The target is an in-plane stress of 10.066 GPa for TiNbN2 (P4/mmm), with an accepted deviation of 1.000 GPa. The required biaxial strain in the (001) plane is found from a series of PBE calculations in VASP. Only the settings -1.5, -0.75, +0.75 and +1.5 % are available for runs.

The initial setting is -0.75 %, for which the calculation gives -5.050 GPa. The next setting is +0.75 %, since the value so far is too low and more stretching needs more tensile stress. The run with +0.75 % returns 4.885 GPa. From a linear estimate based on the last two results, the target is expected near +1.53 %. The closest setting that can be used is +1.5 %, where 9.581 GPa is obtained. This is within the tolerance around the target of 10.066 GPa, and the search is ended after three runs.

The runs are summarized in the following table in chronological order.

| strain (%) | in-plane stress (GPa) |
|---|---|
| -0.75 | -5.050 |
| 0.75 | 4.885 |
| 1.5 | 9.581 |